Out of 12 crystals of four elements, we want one whose maximum zone-centre phonon frequency without LO shift comes to 433.7 cm⁻¹, with a tolerance of 20.0 cm⁻¹. The maximum zone-centre phonon frequency without LO shift is computed with PBEsol in VASP 6.6.1, one candidate after another. The table below lists the mean nearest-neighbour distance of each candidate, taken from earlier calculations.

| candidate | structure | mean nearest-neighbour distance (Å) |
|---|---|---|
| K2HBrO | P2_1/m | 2.038 |
| ScCuTeO | Pmm2 | 2.180 |
| Al2InBP4 | P3m1 | 2.249 |
| Al2BAs2P | I-4m2 | 2.257 |
| AlGa3Sb2As2 | P-4m2 | 2.542 |
| ZnSiBi2O6 | R3 | 1.935 |
| AlIn2SbN4 | I-4 | 2.024 |
| Mg2Zn2CdTe5 | I-4m2 | 2.704 |
| Li2NbVO6 | R-3 | 1.906 |
| AlGa2AsP2 | P3m1 | 2.373 |
| Mg4TiSnO8 | F-43m | 1.947 |
| Co3PdSi3Ge | R3 | 2.343 |

Among crystals of four elements, a larger mean nearest-neighbour distance mostly goes with a lower maximum zone-centre phonon frequency without LO shift, according to earlier results. That helps us decide which candidate to try.

For K2HBrO, the first crystal we try, the result is 3643.3 cm⁻¹. That is too high, so we move to a crystal with a larger mean nearest-neighbour distance: AlGa3Sb2As2, at 2.542 Å. It gives 349.8 cm⁻¹. That is too low, so we move to a crystal with a smaller mean nearest-neighbour distance: AlGa2AsP2, at 2.373 Å. It gives 433.1 cm⁻¹. This is the crystal we were looking for, so the search stops here.